Among 14 crystals of space group C2/m, I searched for a maximum zone-centre phonon frequency without LO shift of 621.33 cm⁻¹ within 20.00 cm⁻¹, running MACE-MPA-0 in MACE for one candidate at a time. Earlier calculations give the following volumes per atom for the candidates:

\begin{tabular}{lr}
\hline
candidate & volume per atom (Å³) \\
\hline
Cu5PtSn6 & 19.66 \\
Sr4CuAgO8 & 14.33 \\
Sr2HfRuO6 & 13.27 \\
HfGa4O8 & 12.17 \\
Ba2TiRuO6 & 13.76 \\
YIn4N5 & 13.40 \\
Sc2Ga2SiO8 & 11.88 \\
LiAu7O4 & 17.34 \\
ZrTiCo4Si4 & 13.27 \\
NbVGa6 & 15.29 \\
Lu2AlGaO6 & 11.20 \\
Mg6ZnGeSe8 & 21.03 \\
Cr2NiTe4 & 22.99 \\
Mg2Ag5 & 18.18 \\
\hline
\end{tabular}

Earlier results for crystals of space group C2/m show that those with a larger volume per atom mostly have a lower maximum zone-centre phonon frequency without LO shift. That guides the choice here.

Starting with Cu5PtSn6, the maximum zone-centre phonon frequency without LO shift comes out as 202.73 cm⁻¹. Since the value is too low, a smaller volume per atom is needed. Sr2HfRuO6, with 13.27 Å³, gives 726.62 cm⁻¹. A linear estimate through the last two runs gives about 14.55 Å³ in volume per atom. The closest candidate not yet run is Sr4CuAgO8, at 14.33 Å³. It gives 591.61 cm⁻¹. Linear estimate from the last two points: volume per atom about 14.10 Å³. Nearest candidate left: Ba2TiRuO6 at 13.76 Å³. Result: 611.81 cm⁻¹. That is close enough to 621.33 cm⁻¹ to be within the tolerance, so this crystal is the one sought.